### The density of crystals that contain indium and the search for a match

Which of 13 crystals that contain indium has a density of 3.976 g/cm³, within 0.200 g/cm³? We calculate the density for one candidate at a time, with PBEsol in VASP. Here are the candidates with their mean atomic mass, which is already known.

| candidate | structure | mean atomic mass (u) |
|---|---|---|
| Y3InC | Pm-3m | 78.71 |
| LiGaInPt | F-43m | 96.64 |
| In8SbAs6P | Pmm2 | 95.05 |
| InSb3Te4Se2 | Cm | 114.84 |
| Al2InAs2P | I-4m2 | 58.27 |
| Al3In2P5 | R3m | 46.55 |
| GaIn3Te4 | I422 | 115.57 |
| TaInBiSbO8 | Cm | 62.88 |
| NaInH4 | R-3m | 23.64 |
| In2PF | P4/nmm | 69.90 |
| GaInCdSiAs4 | I-4 | 78.09 |
| Al4In4Sb7As | Fmm2 | 93.40 |
| ZnIn2Te4 | I-42m | 115.06 |

The choice follows a trend seen in earlier results for crystals that contain indium. In these crystals, the density mostly rises with the mean atomic mass. A higher mean atomic mass usually means a higher density. First up is GaIn3Te4, with a density of 6.527 g/cm³. The result is above the target. We turn to a crystal with a lower mean atomic mass: GaInCdSiAs4, at 78.09 u. Its result is 5.288 g/cm³. A straight line through the last two results puts the target at a mean atomic mass of about 38.40 u. Of the crystals left, Al3In2P5 comes closest, at 46.55 u. It gives 3.462 g/cm³. Draw a straight line through the last two points. It reaches the target at a mean atomic mass of roughly 55.43 u. Al2InAs2P, at 58.27 u, is the closest match left. It gives 4.093 g/cm³. The result is within the tolerance of the target value. This crystal is the answer.